This search finds the share of In replaced by Al that brings the volume per atom of GaIn4As2P3 (Cm) to 24.0 Å³, with a tolerance of 0.2 Å³. All runs were done with MACE-MPA-0 in MACE 0.3.16. For this question, the choice is limited to 0, 25, 50, 75 and 100 %, since those are the only settings at which runs are possible.

We start at 75 %. This gives 22.9 Å³. The value is below the target. With only one point we cannot tell the direction, so we try 25 %, which gives 25.4 Å³. Fitting a straight line to the last two runs gives about 53 %. The nearest available setting, 50 %, yields 24.1 Å³. That result is close enough to the target, and the search ends.

All of the runs discussed so far are summarised below, in the order in which they were performed.

```
share replaced (%)  volume per atom (Å³)
75                                  22.9
25                                  25.4
50                                  24.1
```